Calculations with PBEsol in the unnamed plane-wave code are used to determine the biaxial strain in the (001) plane at which FeP (Pnma) has a density of 6.22 g/cm³, within 0.02 g/cm³. Runs can be carried out at 0, +1.5, +3 and +4.5 %, and at no other settings.

Starting at 0 %, the calculation returns 6.59 g/cm³. As the result is too high and stretching a crystal usually lowers its density, the search moves to +1.5 %. That run gives 6.46 g/cm³. Drawing a straight line through the two most recent results puts the target near +4.3 %. The closest setting that can be used, +4.5 %, yields 6.21 g/cm³. This lies within the tolerance, and the search ends.